How a crystal with a target band gap is picked out from crystals that contain indium

Here it is shown how one of 14 crystals that contain indium can be found with a band gap within 0.080 eV of 1.190 eV. Each calculation is made with PBE in GPAW and covers a single candidate. A different method, PBEsol, had been used to relax the crystal structures before these calculations were made.

Before the search is started, the mean atomic mass is known for every candidate, as shown below.

| candidate | mean atomic mass (u) |
|---|---|
| InCu2Au2Sb (I4mm) | 126 |
| In3Ni2 (P-3m1) | 92 |
| AlIn2SbAs4 (P3m1) | 85 |
| In3SbS3 (R3c) | 80 |
| ScInCu2W4O16 (C2) | 53 |
| YSc4In3N8 (Pm) | 45 |
| Al3InHg2Se8 (C2) | 88 |
| In4SbAs3 (Pc) | 101 |
| AgInTe2 (R3m) | 119 |
| In2SiSnO7 (Cm) | 44 |
| AlInAsP (P3m1) | 62 |
| ScInO3 (R3) | 42 |
| Ga3InAs4 (P-43m) | 78 |
| InSb (Cmcm) | 118 |

Earlier results for crystals that contain indium show that those with a higher mean atomic mass mostly have a smaller band gap. This is used to guide the choice of the next candidate. The calculation is first made for ScInCu2W4O16, giving 0.821 eV. The result lies below the target. For this reason In2SiSnO7 is taken next, as its mean atomic mass is lower (44 u). A value of 1.967 eV is obtained. A linear estimate from the last two results gives a mean atomic mass of about 50 u for the target. Among those left, YSc4In3N8 is nearest with 45 u. It gives 1.221 eV. The target, 1.190 eV, is met within the tolerance, so the search ends with this crystal after three runs.